### Selecting crystals of three elements by Debye temperature

Which of 11 crystals of three elements has a Debye temperature of 632 K, within 20 K? The Debye temperature is calculated with PET-OMAD-S in UPET, one candidate at a time.

For every candidate the mean atomic mass is available beforehand:

| candidate | mean atomic mass (u) |
|---|---|
| BPSe4 (I-4) | 59.6 |
| GaAl3As4 (Pm) | 56.3 |
| SiGe2Pb (P-4m2) | 95.1 |
| KNbO3 (R3m) | 36.0 |
| NaAlSi (P4/nmm) | 26.0 |
| Mg3ZnSe4 (R-3m) | 56.8 |
| NaTaN2 (R-3m) | 58.0 |
| Zn3BeSe4 (P-43m) | 65.1 |
| AlGa5N6 (P3m1) | 38.3 |
| SrOs4Sb12 (Im-3) | 135.9 |
| AlBP2 (P-4m2) | 24.9 |

Among crystals of three elements, a higher mean atomic mass has mostly gone with a lower Debye temperature in earlier results. The choice of the next candidate relies on this, within crystals of three elements only.

1. The first candidate is SrOs4Sb12, with a Debye temperature of 246 K.
2. The result falls short of the target. Next is GaAl3As4, whose mean atomic mass is lower at 56.3 u, and it gives 344 K.
3. The next candidate, NaAlSi, has a lower mean atomic mass of 26.0 u and gives 387 K.
4. This is too low, so a crystal with a lower mean atomic mass is next: AlBP2, with 24.9 u. It gives 636 K.

The value lies within the tolerance, so this crystal is the answer to the search.